# Finding the strain along [110] under uniaxial stress that gives NbAlPb2O6 (Fm-3m) a set density

Goal: a density of 8.793 g/cm³ ± 0.007 g/cm³ for NbAlPb2O6 (Fm-3m), by varying the strain along [110] under uniaxial stress. Calculations: PBEsol, VASP 6.6.1. Only the settings -1.2, 0, +1.2 and +2.4 % are available for runs.

At +2.4 %: 8.650 g/cm³. So far the value is too low, and stretching a crystal usually lowers its density. This points to 0 %, giving 8.748 g/cm³. Drawing a straight line through the last two results gives roughly -1.1 %. The closest setting, -1.2 %, yields 8.796 g/cm³. This is within the tolerance of the target, so the search ends.

The table below gathers these runs in sequence.

```
strain (%)	density (g/cm³)
2.4	8.650
0	8.748
-1.2	8.796
```